## Finding the share of S replaced by Se at which HfSnS4 (Pc) attains a chosen density

Using PBEsol in VASP, I searched for the share of S replaced by Se at which the calculated density of HfSnS4 (Pc) equals 7.353 g/cm³ to within 0.070 g/cm³. Calculations can be carried out only at the following settings: 0, 12.5, 50, 75 and 100 %.

My first run used 0 % and gave a value of 5.949 g/cm³.
My first run, at an end of the range of settings, fell short of the target. With every remaining setting on one side of it, I continued with 12.5 % and obtained 6.146 g/cm³.
A linear estimate from the last two runs places the target near 89 %. I therefore ran at 100 %, the closest setting available, and obtained 7.361 g/cm³.
With this value inside the tolerance, I stopped the search after three runs in total.